Of 8 crystals of space group P2_1/m that contain nitrogen, which reaches a lattice parameter b of 3.0145 Å, within 0.0200 Å? Calculations with MACE-MPA-0 in MACE answer this, one candidate at a time. The candidates and their known mean atomic mass are as follows.

| candidate | mean atomic mass (u) |
|---|---|
| Si2GeN4 | 26.40 |
| LaCN2Cl | 42.88 |
| Hf2GeN4 | 69.38 |
| Ge2SiN4 | 32.77 |
| GeSn2N4 | 52.30 |
| ZrHfCN | 73.93 |
| Si2SnN4 | 32.99 |
| Nb2Cr2CN | 52.64 |

Within crystals of space group P2_1/m that contain nitrogen, earlier results show mean atomic mass and lattice parameter b mostly rising together, a higher mean atomic mass with a larger lattice parameter b. This guides the search.

1. Starting with GeSn2N4 gives a lattice parameter b of 3.3328 Å.
2. Too high. Next is a crystal with a lower mean atomic mass: Si2SnN4, at 32.99 u. It gives 3.0759 Å.
3. Drawing a straight line through the two most recent results points to a mean atomic mass of roughly 28.37 u. Among the candidates left, Si2GeN4 lies closest, at 26.40 u, and its calculation returned 2.9827 Å.
4. Following a linear estimate, the target should lie at a mean atomic mass of about 28.65 u. No remaining crystal is closer to this than Ge2SiN4, at 32.77 u. Its result is 3.0537 Å.

No candidate was found for the target of 3.0145 Å. The expected mean atomic mass lies between 26.40 u and 32.77 u, as set by the results and the search rule, and no untried candidate has a value there. Si2GeN4 came closest, with 2.9827 Å.